Problem: at which strain along [110] under uniaxial stress does the volume per atom of Ta3NbRu4 (I4/mmm) reach 15.855 Å³, within 0.004 Å³? Calculations with PET-MAD-S 1.6 in UPET 0.3.1 answer this. The setting must be one of -1.6, -0.8, 0, +0.8 and +1.6 %, as no other runs are possible.

Run one is made at 0 % and gives 15.822 Å³. The value so far is too low. Since stretching a crystal usually gives it more volume, the next setting is +1.6 %, which gives 15.864 Å³. With the target between the results at 0 % and +1.6 %, a setting in between, +0.8 %, gives 15.853 Å³. That result is close enough to the target of 15.855 Å³, and the search stops after three runs. An interpolation between the runs puts exactly 15.855 Å³ at about +0.945 %.

Listed below, in order of execution, are the runs described so far.

| strain (%) | volume per atom (Å³) |
|---|---|
| 0 | 15.822 |
| 1.6 | 15.864 |
| 0.8 | 15.853 |